Here we search for the pressure that brings the lattice parameter a of BaSrTi2O6 (Pm) to 3.952 Å, to within 0.003 Å. Each trial is a calculation with PET-MAD-S 1.6 in UPET. Only 0, 1.5, 3 and 6 GPa are available as settings for the runs, and any answer must be chosen from among them.

Our first calculation, at 3 GPa, yields 3.932 Å.

Since the result so far is too low and since pressure usually shortens the lattice parameters, the sensible next step is 1.5 GPa. Running it gives 3.953 Å. That result is close enough to the target, 3.952 Å, and the search ends after two runs.